Which of the 10 crystals of space group P-6m2 has a minimum direct gap within 0.030 eV of 1.141 eV? I calculated the candidates in turn with rVV10, using Quantum ESPRESSO 7.5.

From earlier calculations, the mean nearest-neighbour distance is already available for all candidates:

```
candidate	mean nearest-neighbour distance (Å)
ScPbPI2	2.9768
BP	1.8615
BN	1.4547
YPbPI2	3.0528
GaN	1.8715
WMoS4	2.4377
WMoSe4	2.5703
W3MoSe8	2.5713
WMoTe4	2.7757
MoTe2	2.7744
```

The choice of the next candidate is guided by earlier results for crystals of space group P-6m2, in which a larger mean nearest-neighbour distance mostly coincided with a smaller minimum direct gap. The first candidate is BN, with a calculated minimum direct gap of 4.427 eV. The value is too high. Moving to a larger mean nearest-neighbour distance, the next candidate was ScPbPI2, with 2.9768 Å, and it gave 0.783 eV. A linear estimate from the last two points places the target near a mean nearest-neighbour distance of 2.8273 Å. The closest remaining candidate is WMoTe4, at 2.7757 Å, which yielded 0.798 eV. Since the result is below the target, I chose a crystal with a smaller mean nearest-neighbour distance, namely W3MoSe8 (2.5713 Å), which gave 1.136 eV. This crystal is accordingly the one that was being looked for, and no further candidates need to be examined.